This memo sets out a search among 8 crystals that contain titanium for a quasiparticle mass enhancement of 1.8 within 0.1, calculating one candidate at a time with PBEsol+DMFT in w2dynamics. The crystal structures were relaxed beforehand with r2SCAN. The calculations assume a paramagnet at 600 K.

For each candidate, the maximum lasting d-shell moment from previous calculations is tabulated below.

| candidate | max. lasting moment of a d shell (μB) |
|---|---|
| TiVN2 (P-3m1) | 0.92 |
| Ti3Sn (Cu3Au type) | 0.37 |
| TiWSi2C4 (P3m1) | 0.09 |
| TiTa (WC type) | 0.19 |
| Ti2Al (P6_3/mmc) | 0.30 |
| TiAlWMo (P4mm) | 0.11 |
| TiBiO3 (R-3c) | 0.31 |
| TiW (Cmmm) | 0.23 |

Past results for crystals that contain titanium suggest that a larger maximum lasting d-shell moment mostly means a larger quasiparticle mass enhancement, and this is used to guide the search.

We began with TiAlWMo, which gives 1.1. Next comes TiVN2, chosen for its larger maximum lasting d-shell moment of 0.92 μB because the last result was too low, and it yields 1.8. This crystal fits the target, and the search stops here.